The target is a mean nearest-neighbour distance of 2.2851 Å for CoNiSi4 (R-3m), within 0.0009 Å. We calculate with PET-MAD-S 1.6 in UPET to locate the biaxial strain in the (10-10) plane that gives it. Runs are available at 0, +1, +2 and +3 % and at no other setting.

The search begins at 0 %, which gives 2.2772 Å. It is known that stretching a crystal usually moves its atoms apart. As the present result is too low, the search continues with +1 % and finds 2.2848 Å. This is within the tolerance, so the search ends.